We search for the thickness of a film with (100) faces that brings the band gap of PbO2 (rutile) to 1.2 eV, within 0.1 eV, using r2SCAN calculations in VASP. Results can be obtained for 5, 7.5, 10 and 12.5 Å, but not for intermediate or other settings.

Starting at 7.5 Å, the result is 0.7 eV.

The result falls short of the target, but one run cannot show the direction. A second run, at 5 Å, yields 1.1 eV. With the target of 1.2 eV met within tolerance, no further run is needed. The search took two runs.